# Which of the crystals that contain oxygen has the mean nearest-neighbour distance we want

Here we have 12 crystals that contain oxygen, and we want the one whose mean nearest-neighbour distance is 1.9568 Å, give or take 0.0100 Å. The mean nearest-neighbour distance of each candidate gets calculated with PET-OMat-S in UPET, one after the other. What we have to start with is the mean atomic mass of each one:

```
candidate	structure	mean atomic mass (u)
TaNbAg2O6	R3	58.6
Zr2HfSiO8	P-4m2	43.1
TlAuO2	R-3m	108.3
HfTiO4	P2/c	48.4
MgSO4	Cmcm	20.1
Sr2MoPbO6	Fm-3m	57.4
Al2O3	Fdd2	20.4
LiHf2InO6	Pmm2	57.5
LiTaO3	R3c	47.2
CrPbO4	Cmmm	53.9
BaHfTi2O6	R32	50.8
In2CuO4	spinel	51.0
```

Here is what guides the choice: among crystals that contain oxygen, a higher mean atomic mass mostly goes with a larger mean nearest-neighbour distance, going by earlier results.

The search opens with TlAuO2, with a mean nearest-neighbour distance of 2.4091 Å. The result exceeds the target, and the search turns to a lower mean atomic mass. The choice is LiHf2InO6, at 57.5 u, which yields 2.0100 Å. Taking a straight line through the last two results, the target lands at a mean atomic mass near 50.7 u, so we try BaHfTi2O6, at 50.8 u, and get 2.0400 Å. Here the rule of thumb fails, since BaHfTi2O6 ends up further from the target, so something besides the mean atomic mass plays a part. Since the value is too high, we pick a candidate with a lower mean atomic mass. That is LiTaO3, at 47.2 u, which yields 1.9557 Å. This is the crystal that meets 1.9568 Å, and we stop.